To find the pressure that gives CuPd (CsCl type) a maximum zone-centre phonon frequency without LO shift of 246 cm⁻¹ (within 2 cm⁻¹), I ran a series of HSE06 calculations in the unnamed code. Only the following settings can be run: 0, 4, 8, 12 and 16 GPa.

A first run at 0 GPa comes out at 208 cm⁻¹.

The first run used a setting at one end of the range, and its value came out too low. That leaves only the settings on one side, so the next run uses 8 GPa. It gives 229 cm⁻¹.

Fitting a straight line to the last two runs gives roughly 14.5 GPa. Taking the nearest available setting, 16 GPa, the result is 247 cm⁻¹.

That is within tolerance of the target, so the search stops here.

To keep track, this table collects each run mentioned above in chronological order.

```
pressure (GPa)	max. phonon at Γ, no LO shift (cm⁻¹)
0	208
8	229
16	247
```